Finding the pressure that gives TaVO5 (P2/m) the right volume per atom

To settle which pressure yields a volume per atom of 12.83 Å³ for TaVO5 (P2/m), within 0.05 Å³, a series of MACE-MPA-0 calculations was run in MACE 0.3.16. Runs are available at 0, 2.5, 5 and 10 GPa and at no other settings.

To begin with, a run at 0 GPa gives 13.17 Å³. It is known that pressure lowers the volume per atom. Since the value found so far is too high, the search shifts accordingly to 5 GPa, where the result is 12.54 Å³.

A linear estimate from the last two runs points to roughly 2.7 GPa, so the next run uses the nearest available setting, 2.5 GPa, and yields 12.85 Å³. The result sits close enough to the target to count as a hit, and the search finishes after three runs.